Target: an ionisation energy of 6.243 eV ± 0.006 eV for BN (single layer). Runs with LDA in SIESTA vary the biaxial strain in its plane until the target is met. Runs are possible only at -1.5, -0.75, 0, +0.75 and +1.5 %.

Starting at 0 %, the calculation returns 6.220 eV. That is too low. One run does not show which way to go, so a second run follows at +1.5 %. It gives 6.273 eV. A straight line through the last two results puts the target at roughly +0.65 %. At +0.75 %, the nearest setting available, the value is 6.247 eV. The result is close enough to the target of 6.243 eV. The search stops here.